The question addressed here is which biaxial strain in the (0001) plane brings the maximum zone-centre phonon frequency without LO shift of Mo2TeSe3 (P3m1) to 340.54 cm⁻¹, to within 0.50 cm⁻¹, and it is answered by a series of PBE+D3(BJ) calculations with the unnamed code. Within the present set of calculations, the setting can take only the values -1.5, -0.75, 0, +0.75 and +1.5 %, and values in between are not accessible.

We begin at 0 %, where the calculation yields 342.70 cm⁻¹. This value is too high, and since a single run does not show which way to go, a second run is made at +0.75 %. It gives 340.27 cm⁻¹.

That is close enough to the target, so the search stops at this point, having taken two runs. Interpolation between the results places the exact value of 340.54 cm⁻¹ at about +0.667 %.